At what biaxial strain in the (0001) plane does the in-plane stress of ZnSe (wurtzite) come to −1.917 GPa, within 0.400 GPa? This is settled by calculations with GPAW 26.7.0 using PBE. Only the settings -3, -1.5, +1.5 and +3 % are accessible to the calculations, which restricts the comparison to these points.

The search begins at +3 %, where the result is 3.230 GPa.

The result so far was too high, and since more stretching needs more tensile stress, the next run used −1.5 %, which gave −1.895 GPa. As this result falls within the tolerance around the target of −1.917 GPa, the search stopped at this point.